### Locating a target volume per atom within crystals of two elements

Among 14 crystals of two elements, one with a volume per atom of 21.0 Å³, within 1.0 Å³, is sought. The volume per atom is calculated for one candidate at a time at the PBE level with VASP. For every candidate, the mean atomic mass is already available and is listed below.

| candidate | structure | mean atomic mass (u) |
|---|---|---|
| KTi3 | Cu3Au type | 46 |
| SiGe5 | P-3m1 | 65 |
| Al6O | P-31m | 25 |
| ZnC | P2_13 | 39 |
| AuRh2 | cubic Laves | 134 |
| LaTe4 | P-43m | 130 |
| PbS | P3_212 | 120 |
| MgC2 | CdI2 type | 16 |
| SrTe7 | R-3m | 123 |
| TiSn2 | I4/mmm | 95 |
| ZrH4 | Ccce | 19 |
| W2Pb | P6/mmm | 192 |
| SnS4 | Im-3m | 49 |
| Si5N | P3m1 | 26 |

Candidates are selected on the basis that, for crystals of two elements, earlier results mostly link a higher mean atomic mass with a larger volume per atom. Calculation of the first candidate, Al6O, gives 14.8 Å³. Since this result is too low, a crystal with a higher mean atomic mass is selected next: SiGe5, with 65 u, which gives 23.3 Å³. A linear estimate from the last two results puts the target near a mean atomic mass of 54 u. The nearest remaining candidate, SnS4, with 49 u, yields 23.2 Å³. Since this result is too high, a crystal with a lower mean atomic mass is selected next: ZnC, with 39 u, which gives 10.7 Å³. As the result is too low, KTi3 is calculated next, its mean atomic mass of 46 u being higher. It yields 21.3 Å³. This crystal is therefore the one sought, and the search was ended after five runs.